At which biaxial strain in the (10-10) plane does the volume per atom of Ti3TaAl2C2 (P3m1) reach 13.940 Å³, within 0.020 Å³? r2SCAN calculations in GPAW 26.7.0 answer this. The set of possible settings consists of -0.75, 0, +0.75 and +1.5 % and nothing in between.

At +0.75 %, the first calculation yields 14.105 Å³. The current result is too high. We use the fact that stretching a crystal usually gives it more volume and choose 0 % as the next setting. This run gives 13.942 Å³. This matches the target 13.940 Å³ within the tolerance, so no further run is needed. The search uses two runs.